This section determines, by PBEsol calculations in GPAW 26.7.0, the biaxial strain in the (001) plane that brings the mean nearest-neighbour distance of ScInN2 (P-4m2) to 2.1122 Å with a tolerance of 0.0008 Å. Runs may be carried out at -2, -1, 0, +1 and +2 %, and at no other settings.

Run one is made at 0 % and gives 2.1068 Å.

It is known that stretching a crystal usually moves its atoms apart. With the present value too low, the search therefore moves to +1 %, which returns 2.1108 Å.

The change was in the right direction but too small. A run further along, at +2 %, gives 2.1146 Å.

Linear interpolation between the results for +1 % and +2 % reaches the target of 2.1122 Å at about +1.4 %, which is not an available setting. Neither neighbour lies within tolerance, and the nearer result is that of +1 %, at 2.1108 Å.

The following table sets out all of the runs above, in the order in which they were performed.

```
strain (%)	mean nearest-neighbour distance (Å)
0	2.1068
1	2.1108
2	2.1146
```